The task here is to find the pressure at which CoSn (P6/mmm) has a density of 8.97 g/cm³, allowing 0.05 g/cm³ either way. The calculations use optB88-vdW in VASP 6.6.1. For this question, I am limited to 0, 5, 10 and 20 GPa.

My first run is at 0 GPa. The result is 8.65 g/cm³.

My result is too low at this point. Since pressure raises the density, the next setting should be 10 GPa. It gives 9.25 g/cm³.

A straight line through the last two runs reaches the target at about 5.3 GPa. The nearest setting available is 5 GPa, which gives 8.97 g/cm³.

That meets the target: at 5 GPa the value is 8.97 g/cm³.